MgZnO2 (P-4m2): volume per atom against biaxial strain in the (001) plane

Runs with rigid-ion Morse in LAMMPS are used to find the biaxial strain in the (001) plane at which MgZnO2 (P-4m2) reaches a volume per atom of 11.907 Å³. A deviation of up to 0.006 Å³ is accepted. The runs are limited to -1.5, -0.75, 0, +0.75 and +1.5 %.

First run: at 0 %, the value is 11.883 Å³. So far the result is too low. Since stretching a crystal usually gives it more volume, the next run uses +0.75 %. The result is 11.909 Å³.

This falls within the tolerance of the target value, 11.907 Å³. The search ends after two runs. Exactly 11.907 Å³ would fall at about +0.692 %, interpolated between the runs.